**Selection of a crystal by volume per atom from crystals that contain iron**

The aim is to find, among 12 crystals that contain iron, one with a volume per atom of 12.07 Å³, within 0.20 Å³. Candidates are calculated one after the other with MACE-MPA-0 in MACE.

Known beforehand for all candidates is the mean atomic mass, given here:

```
candidate      structure  mean atomic mass (u)
FeCoNi2Pd2Pt2       Pmmm                 104.4
Fe3Mo3Sn2           R-3m                  86.6
ScTi2FeO6             R3                  29.3
GaFe2Si            P-6m2                  52.4
Cr2Fe2C           P4/mmm                  45.5
MnFe2CoNi8        P4/mmm                  57.9
FeNiB                 Cm                  41.8
Fe3NiPt             P4mm                  84.3
LaAl2FeO6            R32                  34.5
Fe13Sn3            Pm-3m                  67.6
Fe3Ni4Pt            R-3m                  74.7
Fe3GeS4O           P-6m2                  42.7
```

Earlier results for crystals that contain iron show that those with a higher mean atomic mass mostly have a larger volume per atom. This guides the choice of candidates.

For FeNiB, the first candidate, the volume per atom is 8.94 Å³. This is too low, so the next candidate has a higher mean atomic mass: Fe3Ni4Pt, with 74.7 u. It gives 12.08 Å³. The search ends with this crystal.